We calculate the maximum zone-centre phonon frequency without LO shift of 15 crystals of space group P-3m1 one by one with PBEsol in VASP 6.6.1 until one lands within 20.0 cm⁻¹ of 328.1 cm⁻¹. The following table gives the mean nearest-neighbour distance of the candidates, taken from earlier calculations.

```
candidate,mean nearest-neighbour distance (Å)
Ga2O3,1.95
NbAl2Ru3,2.60
CuAg2Br3,2.74
Sc2Ga3InN6,2.17
Zr3C2,2.27
HfMo2C3,2.19
GaInCu2O4,1.90
Y2SeO2,2.40
Co2Cu,2.43
Hg3SeS2,2.75
BaHg2P2,2.73
Zr2Hf2CN3,2.27
SiGe,2.39
SrAg2Se2,2.78
YInN2,2.37
```

Among crystals of space group P-3m1, those with a larger mean nearest-neighbour distance mostly have a lower maximum zone-centre phonon frequency without LO shift, according to earlier results. We use this to choose the next candidate.

We start with BaHg2P2, which gives 225.4 cm⁻¹. The value undershoots, so we select NbAl2Ru3, whose mean nearest-neighbour distance of 2.60 Å is smaller. This gives 332.1 cm⁻¹. That result matches the target within the tolerance, and this crystal is the one the search looks for.